The density of SrPtTeO6 (P312) is calculated at several values of biaxial strain in the (0001) plane with vdW-DF3-opt1 in Quantum ESPRESSO 7.5, until it reaches 6.580 g/cm³ to within 0.010 g/cm³. Results can only be obtained for -4.5, -3, -1.5 and 0 %.

Starting at −1.5 %, the result is 6.664 g/cm³. At this stage the result is too high. It is known that stretching a crystal usually lowers its density, so the search moved to 0 %, which gave 6.583 g/cm³. This lies within the tolerance, so the search ends here.